## Determination of the biaxial strain in the (001) plane that gives TiSnPb2O6 (P4mm) the required in-plane stress

The aim is to find the biaxial strain in the (001) plane at which the in-plane stress of TiSnPb2O6 (P4mm) reaches 2.122 GPa, within 0.400 GPa. This is determined by calculations with PBEsol in the unnamed plane-wave code. The set of admissible settings is restricted to -2, -1, +1 and +2 %.

At -2 %, the starting point, the calculation returns -3.474 GPa. With the value too low, the relation that more stretching needs more tensile stress determines the side on which to continue. The run at -1 % returns -2.203 GPa. A straight line through the last two runs reaches the target at about +2.4 %. The nearest available setting is +2 %, which gives 4.686 GPa. Fitting a straight line to the two most recent runs gives an estimate of about +0.9 %. The nearest setting that can be used is +1 %, where the result is 2.369 GPa. This value agrees with the target of 2.122 GPa within the tolerance, so no further run is required.